# Selection of a crystal with a target maximum zone-centre phonon frequency without LO shift from crystals that contain hafnium

To find which of 8 crystals that contain hafnium has a maximum zone-centre phonon frequency without LO shift of 774.38 cm⁻¹ within 2.00 cm⁻¹, calculations with r2SCAN+rVV10 in VASP were carried out candidate by candidate. The bulk modulus of each candidate, as known from earlier calculations, is listed in the following table.

```
candidate,structure,bulk modulus (GPa)
HfSnSe2S2,P2/m,33.8
HfTiS4,P-3m1,40.3
Hf3Se5S,P3m1,36.0
Hf2Se3S,P3m1,36.3
HfSnS4,P-3m1,38.2
HfSeS,P3m1,37.2
ZrHfSeS3,P3m1,37.9
HfSiC2,P-4m2,181.1
```

For crystals that contain hafnium, earlier results indicate that the maximum zone-centre phonon frequency without LO shift is mostly higher where the bulk modulus is higher. This was taken into account when the candidates were chosen.

First, ZrHfSeS3 was calculated, yielding a maximum zone-centre phonon frequency without LO shift of 335.94 cm⁻¹. A crystal with a higher bulk modulus was needed after this low value, and HfSiC2, at 181.1 GPa, was calculated, giving 775.17 cm⁻¹. The result matches the target of 774.38 cm⁻¹, and the search among the crystals was ended.